One at a time, 11 crystals that contain nitrogen are calculated with r2SCAN in VASP 6.6.1 until one has a minimum direct gap of 3.993 eV, within 0.100 eV.

Values of mean nearest-neighbour distance for the candidates come from earlier calculations and are given below.

```
candidate    structure  mean nearest-neighbour distance (Å)
Al2GaPN2            Cm                                1.981
Mg3Al2N4          C2/c                                1.970
YAlIn2N4            Pm                                2.042
YInAsN            P3m1                                2.322
GaIn3N4          P-43m                                2.048
Y3GaIn2N6         P4mm                                2.230
Sc3Al3In2N8         Cm                                2.082
TaSN            P2_1/c                                2.224
YScInN3             Pm                                2.316
SiGeN2O             Cc                                1.692
GaBN2            P-4m2                                1.708
```

Among crystals that contain nitrogen, a larger mean nearest-neighbour distance has mostly gone with a smaller minimum direct gap in earlier results. The search uses this as a guide, within crystals that contain nitrogen.

The search starts with SiGeN2O, whose minimum direct gap comes out at 4.468 eV. Too high. The next candidate should have a larger mean nearest-neighbour distance, so Mg3Al2N4 (1.970 Å) is tried. It gives 3.486 eV. That is too low, so next comes a crystal with a smaller mean nearest-neighbour distance: GaBN2, at 1.708 Å. It gives 3.942 eV. This is the crystal that was looked for, so the search ends here.